At which biaxial strain in the (0001) plane does the in-plane stress of MgGeN2 (P3m1) come to 3.3 GPa, within 0.6 GPa? We answer this with PBEsol calculations in VASP. We can run the calculation at -2, -1, +1 and +2 %, and at no other setting.

We start at +2 %. The result is 5.7 GPa. The value so far is too high. We know that more stretching needs more tensile stress. The next setting is therefore −1 %. It gives −3.3 GPa. A linear estimate puts the target at about +1.2 %. The closest setting we can use is +1 %. This yields 3.0 GPa. The target of 3.3 GPa is met within the tolerance. The search stops here.